Which of 9 films that contain calcium has an ionisation energy of 4.4 eV, within 0.1 eV? We calculate the ionisation energy one candidate at a time with PBEsol in Quantum ESPRESSO.

The table below lists the band gap for every candidate, taken from earlier calculations.

| candidate | crystal structure | film | band gap (eV) |
|---|---|---|---|
| CaHgI2F2(11-20) | R-3m | 3.9 Å | 2.7 |
| CaLiN(010) | Pnma | 3.6 Å | 0.2 |
| CaClF(111) | – | 8 Å, F at the surface | 4.7 |
| Ca3Mo3S4O8(001) | – | 8 Å, S at the surface | 1.7 |
| CaLi2GeO4(100) | I-42m | 12.8 Å | 3.6 |
| CaLiGaAs2(11-20) | P3m1 | 4.2 Å | 1.4 |
| CaZnF4(010) | Cmmm | 7.1 Å | 4.8 |
| CaMoO4(001) | I4_1/a | 5.7 Å | 3.6 |
| CaSO4(100) | Cmcm | 10.5 Å | 5.7 |

For films that contain calcium, earlier results suggest that the ionisation energy is mostly higher where the band gap is larger, and the search follows this trend.

The first candidate is CaMoO4(001), with an ionisation energy of 7.4 eV. The result is above the target. Next is CaLiN(010), with a smaller band gap of 0.2 eV, giving 2.4 eV. Fitting a straight line to the last two results gives a band gap near 1.6 eV. Running Ca3Mo3S4O8(001), at 1.7 eV, yields 6.5 eV. A linear estimate from the last two points suggests a band gap near 0.9 eV. Of those left, CaLiGaAs2(11-20), at 1.4 eV, comes closest and yields 4.4 eV. This crystal fits the search, and no further candidates need to be checked.